For ZnGeO3 (R-3), which biaxial strain in the (11-20) plane brings the median optical transition energy to 12.528 eV, within 0.020 eV? We calculate it with r2SCAN (shifted to the HSE06 gap), using VASP 6.6.1. The available runs are at -2.25, -1.5, -0.75 and 0 % only.

Starting from -0.75 %, we obtain 12.293 eV. The value falls short, but one run gives no direction. At -1.5 % we get 12.410 eV. A linear estimate through the last two runs points to about -2.26 %. We run the nearest setting, -2.25 %, and obtain 12.520 eV. That is inside the tolerance. No further runs are needed.